### Determination of the pressure at which Ag (P6_3/mmc) attains a specified Fermi velocity

The question considered is which pressure brings the Fermi velocity of Ag (P6_3/mmc) to 14.37 ×10⁵ m/s, with a tolerance of 0.01 ×10⁵ m/s. It is answered by r2SCAN calculations in the unnamed code. Results exist for the settings 0, 2.5, 5 and 7.5 GPa only. Intermediate settings were not computed.

The run at 0 GPa, the first of the series, gives 14.17 ×10⁵ m/s. A value that is too low at the outermost setting leaves only one direction open. This was the outcome of the first run, and the search continued with 2.5 GPa, which gave 14.24 ×10⁵ m/s. From the last two points, a linear estimate puts the target at roughly 7.1 GPa. The nearest setting is 7.5 GPa, where the result is 14.37 ×10⁵ m/s. The result is close enough to 14.37 ×10⁵ m/s, so no further runs are needed. The search took three runs.